We search 9 crystals of space group P-3m1 for an elastic constant C33 of 102 GPa, within 9 GPa, calculating one candidate at a time with PET-MAD-S 1.6 in UPET 0.3.1. From earlier calculations, the mean nearest-neighbour distance of each candidate is already known, and the values are listed below.

```
candidate    mean nearest-neighbour distance (Å)
InCu2Au                                     2.67
Ti2MoN3                                     2.12
ScAg3Bi2Se6                                 2.86
Hf4Al2CN                                    2.42
TiAlWC                                      2.28
In2AuSb3                                    2.90
Sr3SeS2                                     3.05
Al2GaF9                                     1.81
Mg3Pd2                                      2.69
```

For crystals of space group P-3m1, earlier results indicate that the mean nearest-neighbour distance and the elastic constant C33 mostly move in opposite directions, with a larger mean nearest-neighbour distance going with a lower elastic constant C33. We let this guide the search.

1. For the first candidate, Hf4Al2CN, the calculation gives 274 GPa.
2. Since the result is above the target, we turn to a crystal with a larger mean nearest-neighbour distance, namely In2AuSb3 (2.90 Å). It gives 61 GPa.
3. A straight line through the last two results puts the target at a mean nearest-neighbour distance of about 2.81 Å. Of the candidates left, ScAg3Bi2Se6 comes nearest with 2.86 Å, and it gives 76 GPa.
4. That is too low, so the next candidate should have a smaller mean nearest-neighbour distance: Mg3Pd2, with 2.69 Å, which gives 124 GPa.

After four runs, the search stops without finding the crystal it was meant to find. The rule behind the search and the values obtained so far place the wanted mean nearest-neighbour distance between 2.69 Å and 2.86 Å, but no remaining candidate has a mean nearest-neighbour distance in that range. Of the crystals computed, Mg3Pd2 came closest, with 124 GPa.